Which of 13 crystals that contain tin has a maximum atomic spin moment of 4.7 μB, within 0.2 μB? We calculate the maximum atomic spin moment for one candidate at a time, with PBE+U in VASP 6.6.1. Earlier calculations give the volume per atom of each candidate. The table lists them.

| candidate | structure | volume per atom (Å³) |
|---|---|---|
| Eu4SnSb2 | I-42d | 34.68 |
| Ca2MnSn2O7 | P-42_1m | 17.48 |
| GdIr4Sn12 | Im-3 | 25.09 |
| K10EuSn12 | I-43m | 39.33 |
| LaEuZn5Sn | Cmcm | 22.39 |
| NaMnSnO4 | Cmcm | 13.17 |
| ZnNiSnO4 | Imma | 11.83 |
| Cr3SnPbO9 | Cc | 14.90 |
| La3CoSnO8 | Cmcm | 15.18 |
| EuCoSn3 | Cmmm | 25.33 |
| Mn4SiSnO8 | I-4m2 | 11.88 |
| Eu5Sn2P6 | Pbam | 26.50 |
| Cr4Sn2O9F2 | C2/m | 12.21 |

Among crystals that contain tin, a larger volume per atom mostly goes with a larger maximum atomic spin moment, as earlier results show. This guides our next pick.

1. Candidate one is Cr4Sn2O9F2. The calculation gives 2.8 μB.
2. Below the target. Next comes LaEuZn5Sn, with a larger volume per atom of 22.39 Å³. It gives 6.7 μB.
3. The linear estimate gives a volume per atom of about 17.17 Å³. Of the crystals left, Ca2MnSn2O7 lies nearest, at 17.48 Å³. We get 4.6 μB.

This crystal fits the target of 4.7 μB. We end the search here.